Volume per atom of TaW3 (Ama2) as a function of strain along [001] under uniaxial stress

At which strain along [001] under uniaxial stress does the volume per atom of TaW3 (Ama2) come to 17.14 Å³, within 0.01 Å³? Calculations with EAM in LAMMPS 22 Jul 2025 give the answer. Calculations are available only at the following settings: 0, +0.75, +1.5 and +2.25 %.

At +2.25 %, the first run gives 17.19 Å³. The value so far is too high. Since stretching a crystal usually gives it more volume, the next run moves to +0.75 %, which gives 17.10 Å³. A linear estimate from the last two runs puts the target near +1.42 %. We use the closest available setting, +1.5 %, and get 17.14 Å³. This is within the tolerance, so the search stops here.